**Matching a required band gap within crystals that contain indium**

Sought: one of 14 crystals that contain indium with a band gap of 1.04 eV, within 0.08 eV. Candidates are calculated one at a time with SCAN in VASP. The structures used here were relaxed with PBE in advance.

Each candidate is listed with its known mean atomic mass:

| candidate | structure | mean atomic mass (u) |
|---|---|---|
| TiIn3N4 | Pm-3m | 56.0 |
| YAl2InN4 | Pmm2 | 39.2 |
| Ga2In3Sb2As3 | R3m | 95.2 |
| In2CdO4 | spinel | 58.0 |
| ScInN2 | R-3m | 46.9 |
| GaInSbAs | R3m | 95.3 |
| Y2ScInN4 | Pmmm | 49.2 |
| AlInAsP | P3m1 | 61.9 |
| Mg2In3Ag3 | P-6m2 | 89.6 |
| InBAsP | P3m1 | 57.9 |
| ScInAsN | P3m1 | 62.2 |
| GaIn4N5 | R-3m | 59.9 |
| InNi2Sb | Immm | 88.5 |
| ScAl3In2N6 | Cm | 36.6 |

Within crystals that contain indium, earlier results show mean atomic mass and band gap mostly moving in opposite directions, a higher mean atomic mass with a smaller band gap. This guides the search.

The search starts with GaInSbAs, which gives 0.00 eV.

The value falls short of the target, so the next candidate has a lower mean atomic mass. ScInAsN, at 62.2 u, gives 0.37 eV.

The value lies below the target, so Y2ScInN4 is chosen for its lower mean atomic mass, 49.2 u. It yields 1.04 eV.

This is within the tolerance, and the search stops at this crystal after three runs.